For Cd (fcc), the volume per atom should reach 20.574 Å³, give or take 0.200 Å³. The setting varied is the share of Cd replaced by Ag, and each run uses vdW-DF-C09 in SIESTA 5.4.2. Runs are available only at the following settings: 0, 12.5, 50, 75 and 100 %.

The first run, at 12.5 %, gives 19.925 Å³. The result falls short of the target. A second run at 75 % is needed to see which way to go, and it gives 17.426 Å³. Since the result moved away from the target, the next run is made at 0 %, on the opposite side. It yields 20.691 Å³. The result lies within the tolerance, and the search is finished. An interpolation between the runs puts the point of exactly 20.574 Å³ at about 1.9 %.

For reference, here are all the runs described above, in the order they were carried out.

```
share replaced (%)  volume per atom (Å³)
12.5                              19.925
75                                17.426
0                                 20.691
```